The task is to find the biaxial strain in the (100) plane at which the volume per atom of Ni3PdSi3Ge (Pm) reaches 12.719 Å³, within 0.020 Å³. This is answered by calculations with PBEsol in VASP. The settings for which runs can be made are limited to -1, 0, +1 and +2 %. Values between or beyond these cannot be calculated.

The search begins at +1 %, where the result is 13.001 Å³. The result so far is too high, and since stretching a crystal usually gives it more volume, the setting 0 % is the appropriate next step. It gives 12.855 Å³. Taking the last two runs and assuming a straight line, the target is expected near -0.9 %. The nearest possible setting is -1 %, and it gives 12.716 Å³. This lies within the tolerance of the target value, and no further runs are needed.

The runs described above are listed in the table below, in the order in which they were carried out.

```
strain (%)  volume per atom (Å³)
1                         13.001
0                         12.855
-1                        12.716
```